At which biaxial strain in the (001) plane does the density of states near the Fermi level of Mn6SiSnC2 (P4/mmm) reach 0.745 states/eV per atom, within 0.007 states/eV per atom? Calculations with PBEsol in VASP 6.6.1 answer this. The available settings are -1.2, 0, +1.2 and +2.4 %. No others can be used.

The search begins at 0 %, with a result of 0.700 states/eV per atom. This is too low. One run does not show which way to go. So a second run is made at -1.2 %. It gives 0.673 states/eV per atom.

The last two runs suggest, on a straight line, about +2.0 %. So the next run is at +2.4 %, the nearest setting. It gives 0.767 states/eV per atom. A linear estimate from the last two runs points to about +1.6 %. We run the closest setting, +1.2 %, and get 0.730 states/eV per atom. No setting meets the target of 0.745 states/eV per atom. It falls between the results for +1.2 % and +2.4 %, which are neighbours. Both miss the tolerance. +1.2 % comes closest, at 0.730 states/eV per atom. Linear interpolation places the target near +1.7 %.